Screening films with (001) faces that contain oxygen for a chosen electron affinity

Among 12 films with (001) faces that contain oxygen, one with an electron affinity of 6.600 eV is sought. The tolerance is 0.200 eV. Candidates are calculated one after another with HSE06@PBE in GPAW 26.7.0. A prior relaxation with PBE provided the structures for these calculations.

For each candidate, the band gap is already known from previous calculations. The table collects these values.

| candidate | crystal structure | film | band gap (eV) |
|---|---|---|---|
| Ag2CO3(001) | P2_1/m | 15.0 Å | 2.13 |
| SnSiO4(001) | P2_1 | 9.4 Å | 4.28 |
| GeO2(001) | P4_2/mnm | 7.3 Å | 2.01 |
| ZrGeSeO3(001) | – | 11 Å, Se at the surface | 1.19 |
| SrO(001) | rock salt | 15.6 Å | 3.82 |
| MgGeO3(001) | C2/c | 7.7 Å | 3.52 |
| ZrHfO4(001) | P2_1 | 5.3 Å | 3.74 |
| Sr2ZrHfO6(001) | P2_1/c | 5.9 Å | 4.65 |
| ZrO2(001) | P4_2/mnm | 8.2 Å | 4.98 |
| SrSnO3(001) | Pnma | 5.8 Å | 3.50 |
| BaO2(001) | I4/mmm | 3.5 Å | 4.42 |
| HfO2(001) | P2_1/c | 13.2 Å | 5.55 |

For films with (001) faces that contain oxygen, earlier results link band gap and electron affinity. A higher value of one mostly comes with a lower value of the other. The choice of candidates follows this.

SrSnO3(001) is calculated first. It gives 3.075 eV. This result is too low. A crystal with a smaller band gap is therefore next. This is GeO2(001), with a band gap of 2.01 eV. It gives 6.487 eV. This is within the tolerance. This crystal is the one sought.